This memo records a search for the biaxial strain in the (0001) plane at which W4Se5S3 (P3m1) reaches an in-plane stress of −4.6 GPa, give or take 0.8 GPa. All runs use PBE+D3(BJ) in GPAW. Only the following settings can be run: -3, -1.5, +1.5 and +3 %.

The first run, at +3 %, gives 7.0 GPa. The value so far is too high. Since more stretching needs more tensile stress, I moved to +1.5 %, which gave 3.7 GPa. Closer, but still short of the target. Going further, to −3 %, gives −8.8 GPa. A straight line through the last two runs reaches the target at about −1.5 %. The nearest available setting is −1.5 %, which gives −4.1 GPa. This value is acceptable, and I stopped the search.